Finding the share of Al replaced by Ge that gives AlSb (wurtzite) a wanted lattice parameter a

At which share of Al replaced by Ge does AlSb (wurtzite) have a lattice parameter a of 4.4139 Å, within 0.0040 Å? To find out, we run PBE calculations in VASP at several settings. Calculations are available only at 0, 5.56, 12.5 and 25 %, so the answer has to be chosen from among these settings.

We begin at 25 % and obtain 4.4771 Å. We started at one end of the available settings, and the value there is too high. Only the settings on the opposite side can help, so the next run uses 5.56 % and yields 4.4052 Å.

The target now lies between the results at 5.56 % and 25 %, so the next run is at 12.5 %, between the two. It gives 4.4158 Å. With this result inside the tolerance, the search is finished.